The question is which of 11 crystals of space group R3m that contain oxygen has a maximum zone-centre phonon frequency without LO shift of 1809.29 cm⁻¹, within 50.00 cm⁻¹. I calculate the maximum zone-centre phonon frequency without LO shift for one candidate at a time with PBEsol in Quantum ESPRESSO 7.5. The table lists the known mean atomic mass of each candidate.

```
candidate	mean atomic mass (u)
NaCNO	16
CsNO3	39
RbBrO3	43
CsClO3	43
AlInCdO4	45
NaPCO	20
MgCdO2	42
NaSiNO	20
ScZnInO4	41
ScZnAlO4	29
NaGeNO	31
```

Earlier results for crystals of space group R3m that contain oxygen show that those with a higher mean atomic mass mostly have a lower maximum zone-centre phonon frequency without LO shift. I use this to guide the choice of the next candidate.

The first candidate is AlInCdO4, which gives 671.90 cm⁻¹. The value is below the target. I move to NaPCO, whose mean atomic mass is lower (20 u), and obtain 1824.28 cm⁻¹. With this crystal the target is met, and I end the search after two runs.